**Tuning the maximum zone-centre phonon frequency without LO shift of NaScO2 (R-3m) by biaxial strain in the (0001) plane**

Target: maximum zone-centre phonon frequency without LO shift of 525.04 cm⁻¹ for NaScO2 (R-3m), within 2.00 cm⁻¹. Setting to vary: biaxial strain in the (0001) plane. Calculations with PBEsol in Quantum ESPRESSO. The available settings are -1, 0, +1 and +2 %. Nothing in between can be run.

Started at -1 %. Result: 538.76 cm⁻¹. The first run used the setting at one end of the range. Its value was too high. Only settings on one side are left, so +1 % is next. It gives 520.36 cm⁻¹.

Target lies between the results at -1 % and +1 %. Next: 0 %, in between. It gives 529.48 cm⁻¹. There is no setting that works. 0 % gives a result on one side of 525.04 cm⁻¹, +1 % on the other. Both are outside the tolerance. We keep 0 %, with 529.48 cm⁻¹, as the closest. Between the two, a straight line reaches the target at about +0.5 %.

Run list, oldest first:

| strain (%) | max. phonon at Γ, no LO shift (cm⁻¹) |
|---|---|
| -1 | 538.76 |
| 1 | 520.36 |
| 0 | 529.48 |